## Lattice parameter a of BP (wurtzite) as a function of pressure

The aim is to find the pressure at which BP (wurtzite) has a lattice parameter a of 3.1630 Å to within 0.0020 Å. Each run is a PBEsol calculation in GPAW. No settings other than 0, 1.5, 3 and 6 GPa can be run.

We start at 0 GPa and obtain 3.1811 Å. The value so far is too high. Since pressure usually shortens the lattice parameters, the next run uses 1.5 GPa, which gives 3.1718 Å. By a linear estimate, the target lies at about 2.9 GPa. The next run uses 3 GPa, the nearest available, and gives 3.1628 Å. The tolerance is met, and the search concludes.